# Tuning the density of ZrTi2Pb3O9 (Pmm2) by changing the biaxial strain in the (010) plane

In this example, the question is at which biaxial strain in the (010) plane the density of ZrTi2Pb3O9 (Pmm2) reaches 7.720 g/cm³, within 0.020 g/cm³. To answer it, we run calculations with r2SCAN in VASP. You cannot pick any value you like here. Runs are possible at 0, +1, +2 and +3 %, and at no other settings.

The first calculation, at 0 %, gives 7.777 g/cm³. So far the value is too high. Since stretching a crystal usually lowers its density, the next setting should lie on the side this points to, so we try +2 %. It gives 7.580 g/cm³. Using a straight line through the two latest results, the estimate is about +0.6 %. The closest setting we can use is +1 %, and it yields 7.678 g/cm³. Since 0 % and +1 % are neighbouring settings and their results lie on opposite sides of 7.720 g/cm³, there is nothing in between to try, and neither result is within the tolerance. The best we can report is +1 %, with 7.678 g/cm³. Linear interpolation between the two gives about +0.6 % as the point where the target would be reached.

Here is a summary of all the runs, arranged in the order in which they were performed.

<table>
<tr><th>strain (%)</th><th>density (g/cm³)</th></tr>
<tr><td>0</td><td>7.777</td></tr>
<tr><td>2</td><td>7.580</td></tr>
<tr><td>1</td><td>7.678</td></tr>
</table>